Target: a volume per atom of 16.09 Å³ ± 0.01 Å³ for CdHClO (P6_3mc). Parameter varied: strain along [11-20] under uniaxial stress. Method: PET-OMat-S, UPET. The available settings are limited to -1.2, 0, +1.2 and +2.4 %, and each run uses one of these.

Run 1, at 0 %, gives 16.04 Å³. The current result is too low. It is known that stretching a crystal usually gives it more volume, so the search moves to +1.2 %, where the value is 16.09 Å³. That lies within the tolerance, and no further runs are needed.